Finding the strain along [001] under uniaxial stress at which AlGaCu2Se4 (I-4) reaches a target volume per atom

This section determines which strain along [001] under uniaxial stress brings the volume per atom of AlGaCu2Se4 (I-4) to 22.416 Å³ within 0.006 Å³, using PBE in VASP. Calculations are available only at -1.5, -1, -0.5 and 0 %.

A first calculation at 0 % yields 22.487 Å³. It is known that stretching a crystal usually gives it more volume. Given a result that is too high, the search continued with -0.5 %, which gave 22.460 Å³. A straight line through the previous two results crosses the target at about -1.31 %. Taking the nearest available setting, -1.5 %, yields 22.403 Å³. With the target bracketed by -1.5 % and -0.5 %, the next calculation uses -1 %, yielding 22.432 Å³. The search ends without a suitable setting. The target 22.416 Å³ lies between the results for the neighbouring settings -1.5 % and -1 %, but neither falls within the tolerance. The closest is -1.5 %, with 22.403 Å³, and a straight line between the two results reaches the target at about -1.28 %.